Screening crystals of space group I-4 for a target maximum zone-centre phonon frequency without LO shift

Which of the 11 crystals of space group I-4 reaches a maximum zone-centre phonon frequency without LO shift of 778 cm⁻¹, within 20 cm⁻¹? To answer this, PET-OMat-S calculations in UPET 0.3.1 are run for one candidate at a time. From earlier calculations, the volumes per atom of the candidates are as follows.

| candidate | volume per atom (Å³) |
|---|---|
| Cu2ZnSnS4 | 20.343 |
| Al5SbP4 | 22.418 |
| In2CuAgS4 | 23.398 |
| LiZnPO4 | 12.300 |
| VBi2AsO8 | 13.117 |
| Li2InBS4 | 19.099 |
| BeAg2SnS4 | 21.607 |
| GaCuHg2Te4 | 32.232 |
| InGe2BiP4 | 24.663 |
| Al5BiP4 | 22.774 |
| Al5AsP4 | 21.373 |

In earlier results for crystals of space group I-4, the maximum zone-centre phonon frequency without LO shift is mostly lower where the volume per atom is larger. This is used to choose the next candidate.

A first calculation, for Cu2ZnSnS4, yields a maximum zone-centre phonon frequency without LO shift of 322 cm⁻¹. With the result too low, VBi2AsO8 is chosen for its smaller volume per atom of 13.117 Å³. It yields 774 cm⁻¹. This crystal is the one the search was looking for, found after two runs.